Which of 13 crystals of space group Pm that contain nitrogen has a band gap of 1.63 eV within 0.20 eV? Band gap is calculated one candidate at a time with LDA in CP2K. The structures used had been relaxed with PBEsol.

Each candidate with its mean atomic mass, known beforehand:

| candidate | mean atomic mass (u) |
|---|---|
| Ga3AlN4 | 36.52 |
| Si3Ge3N8 | 29.59 |
| AlGa2SbN4 | 43.03 |
| Si2GeN4 | 26.40 |
| Al2In4Sb2PN3 | 69.15 |
| Al3InN4 | 31.47 |
| YScAl4N6 | 27.15 |
| Sc2In3B3N8 | 36.18 |
| Al2Ga4Sb2PN3 | 54.11 |
| YAlGa2N4 | 38.92 |
| Al6GaInN8 | 28.66 |
| Sc2Al3B3N8 | 19.71 |
| Si5GeN8 | 23.22 |

Among crystals of space group Pm that contain nitrogen, those with a higher mean atomic mass have mostly had a smaller band gap in earlier results, which guides the search.

Al2Ga4Sb2PN3 first. Its band gap comes out as 0.00 eV.

Since the result falls short, the next pick has a lower mean atomic mass: Ga3AlN4 at 36.52 u, yielding 2.40 eV.

The last two results, joined linearly, point to a mean atomic mass of about 42.16 u. Of those left, AlGa2SbN4 is closest (43.03 u). Result 0.00 eV.

A straight line through the last two results puts the target at a mean atomic mass of about 38.61 u. Nearest among those left is YAlGa2N4 (38.92 u), giving 1.64 eV.

Done after four runs: YAlGa2N4 reaches 1.64 eV.